The density of states near the Fermi level of films with (010) faces that contain ruthenium: selecting a candidate with a desired value

To find a crystal with a density of states near the Fermi level of 1.125 states/eV per atom, within 0.030 states/eV per atom, among 9 films with (010) faces that contain ruthenium, the candidates are calculated successively with PBEsol in the unnamed plane-wave code.

Previous calculations supply the following values of the mean nearest-neighbour distance for the candidates.

| candidate | crystal structure | film | mean nearest-neighbour distance (Å) |
|---|---|---|---|
| TiTaNb2Ru4(010) | – | 12 Å, Ti at the surface | 2.614 |
| Ru2W2SO7(010) | – | 14 Å, S at the surface | 1.980 |
| Al6CoNiRu4(010) | Cmmm | 6.2 Å | 2.507 |
| FeCoRu(010) | – | 8 Å, Ru at the surface | 2.404 |
| CoNi2RuSi4(010) | – | 12 Å, Ru at the surface | 2.260 |
| CoNiRu(010) | P2_1/m | 3.8 Å | 2.360 |
| Ti2Ru2SO7(010) | – | 13 Å, S at the surface | 1.927 |
| TiRuO4(010) | – | 13 Å, O at the surface | 1.902 |
| Ti2Ru2SeO7(010) | – | 13 Å, Se at the surface | 1.940 |

The choice is guided by a trend in earlier results for films with (010) faces that contain ruthenium: those with a larger mean nearest-neighbour distance mostly show a higher density of states near the Fermi level. For TiRuO4(010), the first candidate, the calculation yields 0.554 states/eV per atom. Since the value falls short of the target, the next candidate should have a larger mean nearest-neighbour distance. The choice falls on CoNi2RuSi4(010) (2.260 Å), which gives 0.364 states/eV per atom. Contrary to the rule of thumb, the calculation for CoNi2RuSi4(010) moves the result away from the target, so factors other than the mean nearest-neighbour distance must play a part. The search continues. Being too low, this value points to a crystal with a larger mean nearest-neighbour distance. TiTaNb2Ru4(010), with 2.614 Å, is calculated next and gives 1.121 states/eV per atom. The result matches the target of 1.125 states/eV per atom, so this crystal is the one sought.